Finding a crystal with a given substitution energy among phosphorus-doped crystals

We seek, among 11 phosphorus-doped crystals, a crystal with a substitution energy of 3.4 eV. A deviation of 0.2 eV is accepted. Each candidate is calculated separately with SevenNet-l3i5, using SevenNet. We begin with known results. Earlier calculations provide the change in volume per atom of each candidate, as listed below.

| candidate | crystal structure | defect | change in volume (%) |
|---|---|---|---|
| Y3BiO3 | C2/m | P-doped, cell of 28 atoms | 2.7 |
| Hf2InC | P6_3/mmc | P-doped, cell of 32 atoms | 2.2 |
| Al3GaO6 | Cm | P-doped, cell of 30 atoms | 3.8 |
| Cd5Te4S | R3m | P-doped, cell of 30 atoms | -1.8 |
| SrPd3O4 | Pm-3n | P-doped, cell of 32 atoms | 2.5 |
| BaBiO3 | R-3 | P-doped, cell of 30 atoms | 3.4 |
| ZnCdAs4 | F222 | P-doped, cell of 24 atoms | -0.9 |
| Al2GaN3 | P3m1 | P-doped, cell of 48 atoms | 2.5 |
| TiIrO4 | Pmmm | P-doped, cell of 24 atoms | 4.6 |
| Si7C | R3 | P-doped, cell of 32 atoms | -0.4 |
| Ta2O5 | Cmmm | P-doped, cell of 28 atoms | 4.0 |

For phosphorus-doped crystals, earlier results indicate that the change in volume per atom and the substitution energy tend to rise together. This informs which candidate to try.

The first candidate is P-doped Ta2O5. Its substitution energy comes out as 6.7 eV.

This is too high. The next candidate should have a smaller change in volume per atom. We take P-doped SrPd3O4, with a change in volume per atom of 2.5 %. It gives 2.4 eV.

The last two results define a straight line. It reaches the target at a change in volume per atom of about 2.8 %. Among those left, P-doped Y3BiO3 is closest, at 2.7 %, and gives 3.3 eV.

With this result the target is met. The search ends here.